I search for the thickness of a film with (001) faces that brings the mean nearest-neighbour distance of SiO2 (P4_12_12) to 1.5809 Å ± 0.0010 Å, calculating with MACE-MPA-0 in MACE. I can run calculations only at the following settings: 5.3, 7.1, 8.9 and 10.7 Å.

I start at 7.1 Å and obtain 1.5915 Å. This is too high. A single run does not tell me the direction, so I add a run at 5.3 Å and get 1.5812 Å. That is within the tolerance, so the search ends here.